**Setting the band gap of SrTiO3 (cubic perovskite) by shear strain between [001] and [110]**

Sought here is the shear strain between [001] and [110] at which SrTiO3 (cubic perovskite) attains a band gap of 3.22 eV, within 0.01 eV, as calculated with HSE06 in VASP. Only the following settings are available for the runs: 0, +1.5, +3 and +4.5 %.

With the first setting, +4.5 %, the value is 3.19 eV.

Because the opening run already used the outermost setting and came out too low, the search could move in one direction only. The next run used +3 %, with the result 3.24 eV.

Neither +3 % nor +4.5 % comes within the tolerance, although their results enclose 3.22 eV and no setting lies between them. Of the two, +3 % is closer, with 3.24 eV. Interpolating linearly gives about +3.6 % as the point where 3.22 eV would be reached.